Calculations with rSCAN, performed in GPAW, are used to find the biaxial strain in the (111) plane at which Au (fcc) has a volume per atom of 17.724 Å³, allowing a deviation of 0.010 Å³. Calculations are available only at the settings -1.5, -0.75, 0, +0.75 and +1.5 %.

The first run, at 0 %, gives 17.776 Å³.

At this stage the value was too high. It is known that stretching a crystal usually gives it more volume. The search therefore turned to −1.5 %, and the result was 17.634 Å³.

A straight line through the last two runs reaches the target at about −0.55 %. The nearest available setting is −0.75 %, which gives 17.722 Å³.

This is close enough to the target of 17.724 Å³, and the search stops.